# Determination of the pressure that yields a prescribed density of states near the Fermi level in Rh (fcc)

The aim is a density of states near the Fermi level of 1.25 states/eV per atom for Rh (fcc), with a tolerance of 0.01 states/eV per atom. The required pressure is located by a series of r2SCAN calculations in VASP 6.6.1. The settings considered here are restricted to 0, 5, 10, 15 and 20 GPa.

The first run, at 5 GPa, yields 1.21 states/eV per atom. This value is too low, and a single run does not show in which direction to proceed, so a second run is made at 10 GPa. It gives 1.18 states/eV per atom. A straight line through the last two runs reaches the target at about -1.7 GPa. The nearest available setting, 0 GPa, gives 1.25 states/eV per atom. The target is thus reached within the tolerance, and the search was completed after three runs.